**Candidates among crystals that contain boron for a wanted formation energy**

Here is how I searched 15 crystals that contain boron for a formation energy of -1.293 eV/atom, within 0.050 eV/atom. The runs used PBE+D3(BJ) in VASP 6.6.1, one candidate at a time.

Earlier calculations give the volume per atom for each candidate:

```
candidate,structure,volume per atom (Å³)
Al2B3As3N8,Pmm2,11.5
ScB5N6,P-62m,9.4
In2B4P3N3,Amm2,15.1
LiBS2,R3m,14.6
B2SbAs3,P-6m2,20.8
Sc3B5Sb8,P3m1,19.7
Al4B4SbAs3N4,P-6m2,15.8
InB5PN5,Amm2,11.0
AlGa2B3P3N3,P-62m,14.6
ScAl2BN4,Cm,9.1
B6SbN5,Amm2,10.4
B6AsN5,Amm2,10.0
In2B4As3P3,Amm2,18.0
YB3As2N6,P3m1,11.7
ScB7P8,Imm2,14.2
```

Earlier results for crystals that contain boron show that those with a larger volume per atom mostly have a higher formation energy. I used that to pick the next candidate. First up was Al4B4SbAs3N4. The result was -0.037 eV/atom. That is too high, so I picked a crystal with a smaller volume per atom: ScAl2BN4, at 9.1 Å³. It gave -1.263 eV/atom. That matches -1.293 eV/atom within the tolerance. This is the one. It took two runs.